Among 12 crystals of the NiAs type, the aim was to find one with a bulk modulus of 200 GPa within 5 GPa. The bulk modulus was calculated for one candidate at a time with PET-OMat-S in UPET. The table below gives the volume per atom for each candidate, as obtained in previous calculations.

| candidate | volume per atom (Å³) |
|---|---|
| CoAg | 14.53 |
| ScSe | 21.05 |
| InP | 21.65 |
| AuBi | 26.27 |
| CoPt | 13.58 |
| AuSn | 23.86 |
| PtPb | 23.25 |
| CuSn | 19.41 |
| CoBi | 18.98 |
| TaAs | 17.53 |
| SiC | 8.48 |
| InSb | 29.61 |

Candidates were selected using the trend found earlier for crystals of the NiAs type: a larger volume per atom mostly came with a lower bulk modulus. For ScSe, the first crystal calculated, the result was 82 GPa. The next candidate, SiC, was chosen for its smaller volume per atom of 8.48 Å³, because the previous value was too low. It gave 249 GPa. A straight line through the last two results placed the target at a volume per atom of about 12.17 Å³. Of the remaining candidates, CoPt came closest (13.58 Å³) and gave 201 GPa. With this result, the crystal that was looked for had been found.